Task: find the thickness of a hydrogen-capped film with (111) faces that gives Si (diamond) a minimum direct gap of 1.82 eV, within 0.02 eV. The answer comes from PBE calculations done in CP2K. The crystal structures were relaxed beforehand with r2SCAN. Only 6.3, 9.4, 12.6 and 15.7 Å are possible as settings for the runs.

A first run at 6.3 Å gives 2.01 eV. The result of the first run, taken at an end of the available settings, is too high. This leaves the settings on one side only. With 12.6 Å, the calculation gives 1.73 eV. The target lies between the results at 6.3 Å and 12.6 Å, so the next run is at 9.4 Å, between them. It gives 1.82 eV. That meets the target within the tolerance, so the search finishes with three runs.